Calculations with MACE-MPA-0 in MACE are made, candidate by candidate, to find which of 14 crystals of three elements reaches a density of 11.1 g/cm³ within 0.2 g/cm³.

For every candidate, the mean atomic mass is available in advance, as listed here.

| candidate | structure | mean atomic mass (u) |
|---|---|---|
| In3Cu4Sn | Pmm2 | 90 |
| Li2CuSb | Heusler | 50 |
| Mg2ZnCu3 | R-3m | 51 |
| Zr3Si3N8 | Imm2 | 34 |
| MnPO4 | Cmcm | 25 |
| InCuSe2 | R-3m | 84 |
| Mg3Cd5O8 | Pm | 48 |
| CdCoO2 | Pmmm | 51 |
| Nb2CS | P6_3/mmc | 57 |
| Al6Ni5Rh | P4/mmm | 47 |
| Zr3GeO8 | P-43m | 40 |
| NaMg14Nb | P-6m2 | 29 |
| NiPtSi | I-4m2 | 94 |
| CsTiBr3 | P6_3/mmc | 84 |

For crystals of three elements, earlier results indicate that the density is mostly higher where the mean atomic mass is higher. Candidates are chosen accordingly.

A value of 5.3 g/cm³ is calculated for the first candidate, Mg3Cd5O8.

A higher mean atomic mass is sought because the last value is too low. The candidate In3Cu4Sn (90 u) is taken and gives 8.1 g/cm³.

With the result too low, NiPtSi is calculated next, as its mean atomic mass of 94 u is higher. The value obtained is 11.1 g/cm³.

The target of 11.1 g/cm³ is met, so this is the crystal that was looked for.